We want the lattice parameter a of LaCl3 (P6_3/m) to come to 7.79 Å, give or take 0.02 Å, and we look for the share of Cl replaced by Br that does this. Each run is a PBEsol calculation in the unnamed code. Our choice is restricted to 0, 16.7, 66.7, 83.3 and 100 %, because these are the only settings at which a run can be done.

Our first calculation is at 66.7 %. It gives 7.72 Å. We are below the target and need a second point to find the direction. At 16.7 % the result is 7.58 Å. Since the result moved away from the target, we try the other side at 100 %, which gives 7.92 Å.

Since the results at 66.7 % and 100 % are on opposite sides of the target, the next run is at 83.3 %, in between. It gives 7.80 Å. This matches the target of 7.79 Å within the tolerance, so the search stops after four runs. An interpolation between the runs puts exactly 7.79 Å at roughly 81.2 %.